This section determines the pressure required for Sc2Al3B3N8 (Pm) to reach a mean nearest-neighbour distance of 1.7153 Å within 0.0008 Å. All runs were performed in VASP at the r2SCAN level. Only the settings 0, 2, 4 and 8 GPa can be used for the runs.

Starting at 0 GPa gave 1.7200 Å. It is known that pressure usually brings the atoms closer together. Because the current value is too high, 2 GPa was chosen next, and it yielded 1.7157 Å. This lies within the tolerance, and the search was completed.